**Search over biaxial strain in the (001) plane for a chosen mean nearest-neighbour distance of LaScO3 (Pnma)**

Question: at which biaxial strain in the (001) plane does the mean nearest-neighbour distance of LaScO3 (Pnma) reach 2.176 Å, within 0.001 Å? Answered with PBE calculations in Quantum ESPRESSO 7.5. Calculations can be done at -2.4, -1.2, 0, +1.2 and +2.4 % only.

At 0 % the calculation gives 2.170 Å.
The last result is too low, and stretching a crystal usually moves its atoms apart. The next run therefore uses +1.2 % and gives 2.176 Å.
That lies close enough to the target of 2.176 Å, and the search stops here after two runs.